Which of 14 crystals of space group Cmmm that contain oxygen has a transverse speed of sound of 3.4 km/s, within 0.1 km/s? Runs with SevenNet-l3i5 in SevenNet test one candidate at a time. The volume per atom of every candidate is known from earlier calculations:

| candidate | volume per atom (Å³) |
|---|---|
| Zr2NbSiO8 | 11.6 |
| NbAlO4 | 10.7 |
| BaSr2Ru3O9 | 12.9 |
| TiTeO4 | 12.4 |
| TiSiO4 | 9.3 |
| SnSiO4 | 10.1 |
| SiGeO4 | 8.8 |
| NbBiO4 | 14.6 |
| ZrTeO4 | 14.0 |
| ScNbO4 | 12.3 |
| Hf2SiGeO8 | 10.8 |
| BaSrHf2O6 | 14.5 |
| TaNbO4 | 12.2 |
| Ba3Zr2SnO9 | 15.2 |

Among crystals of space group Cmmm that contain oxygen, a larger volume per atom mostly goes with a lower transverse speed of sound, according to earlier results. We use this to choose the next candidate.

1. The search starts with ScNbO4. Result: 4.2 km/s.
2. The result is too high. Next is a crystal with a larger volume per atom: ZrTeO4, with 14.0 Å³. It gives 3.4 km/s.

The result is within the tolerance. This crystal is the answer. The search took two runs.